Which of 8 crystals of space group Pm has a shear modulus of 6.6 GPa, within 1.0 GPa? I calculate the shear modulus one candidate at a time with PBEsol in VASP. For each candidate, the mean nearest-neighbour distance is already known from earlier calculations:

| candidate | mean nearest-neighbour distance (Å) |
|---|---|
| ZnSnSe2 | 2.529 |
| CsSrBr2Cl | 3.044 |
| Mg2ZnCdS3O | 2.178 |
| Al3InAs4 | 2.474 |
| In4TeS3 | 2.574 |
| Al4As3P | 2.416 |
| Al3GaSb4 | 2.659 |
| Al2B2PN3 | 1.688 |

Among crystals of space group Pm, a larger mean nearest-neighbour distance has mostly gone with a lower shear modulus in earlier results. This guides which candidate I try next.

1. Starting with Al4As3P, I obtain 39.4 GPa.
2. Above the target, so the next candidate should have a larger mean nearest-neighbour distance. Al3GaSb4, at 2.659 Å, gives 28.7 GPa.
3. The result is above the target. Next is CsSrBr2Cl, whose mean nearest-neighbour distance is larger at 3.044 Å. It gives 6.6 GPa.

The result is close enough to 6.6 GPa. I take this crystal as the answer.